## Which of the crystals that contain magnesium has the wanted shear modulus?

This example searches 11 crystals that contain magnesium for a shear modulus of 81.97 GPa, within 0.70 GPa. Using UPET with PET-MAD-S 1.6, we calculate the candidates one by one. Each candidate's volume per atom has been calculated before, and the values are summarised below.

| candidate | volume per atom (Å³) |
|---|---|
| MgSe (zinc blende) | 26.4 |
| Mg3Zn2Cd4Se9 (Cm) | 26.5 |
| Mg6Te5Se (P-3m1) | 25.3 |
| MgGeN2 (R3m) | 11.9 |
| MgZn2Te2Se (P3m1) | 28.1 |
| Mg3PbTe2Se2 (R3m) | 25.5 |
| RbMgInP2 (P-4m2) | 30.7 |
| MgZnPbS3 (P3m1) | 19.9 |
| Mg5Te3Se2 (R3m) | 30.6 |
| Mg4TeSe3 (P3m1) | 28.1 |
| MgZn3Hg2Se6 (Cm) | 25.4 |

Earlier results for crystals that contain magnesium show that those with a larger volume per atom mostly have a lower shear modulus, and this guides the choice of candidates.

1. Our first choice is Mg6Te5Se, and its shear modulus turns out to be 32.47 GPa.
2. Below the target: a smaller volume per atom is needed, and MgGeN2, at 11.9 Å³, gives 82.12 GPa.

This matches the target within the tolerance, so this crystal is the one we were looking for.